### Which biaxial strain in the (0001) plane puts the density of NbN (WC type) where we want it

We want the biaxial strain in the (0001) plane at which NbN (WC type) has a density of 8.565 g/cm³, give or take 0.030 g/cm³. The runs below use PBEsol in Quantum ESPRESSO. For this one, runs can be done at -1.5, 0, +1.5 and +3 % and nowhere in between.

At 0 % the result is 8.339 g/cm³.
The value so far is too low. Since stretching a crystal usually lowers its density, the next setting to try is -1.5 %, and that gives 8.546 g/cm³.
The run at -1.5 % gives 8.546 g/cm³, which meets the target of 8.565 g/cm³. In all, that was two runs.